Choice of isotropic strain for a target band gap in ZnTe (zinc blende)

We look for the isotropic strain at which ZnTe (zinc blende) has a band gap of 1.62 eV, within 0.03 eV. The runs use PBEsol in the unnamed code. Admissible settings: -2.62, 0, +0.78 and +2.12 %. No intermediate values can be computed.

A first calculation at 0 % returns 1.24 eV. Too low. To find the direction, a second run follows at +2.12 %, with the result 0.95 eV. Fitting a straight line to the last two runs gives roughly -2.78 %. The closest setting is -2.62 %, where the value is 1.63 eV. The tolerance is met, so no further run is needed.

The complete sequence of runs is given in the following table.

| strain (%) | band gap (eV) |
|---|---|
| 0 | 1.24 |
| 2.12 | 0.95 |
| -2.62 | 1.63 |